Choosing the biaxial strain in the (11-20) plane for a desired effective hole mass in GaSe (P-6m2)

This section determines the biaxial strain in the (11-20) plane for which GaSe (P-6m2) attains an effective hole mass of 0.457 mₑ, to within 0.007 mₑ, using GLLB-SC calculations in GPAW. The geometries were taken from an earlier relaxation with HSE06+D3. It should be kept in mind that the runs are restricted to the settings -2, -1, 0, +1 and +2 %.

As a starting point, a run at 0 % yields 0.382 mₑ. The value lies below the target. Since one run alone does not indicate the direction to take, a second calculation is done at −2 %, which gives 0.320 mₑ. By a linear estimate from the two most recent runs, the target lies at about +2.4 %. The calculation at the nearest available setting, +2 %, gives 0.461 mₑ. With this result the target of 0.457 mₑ is met within the tolerance, and the search ends.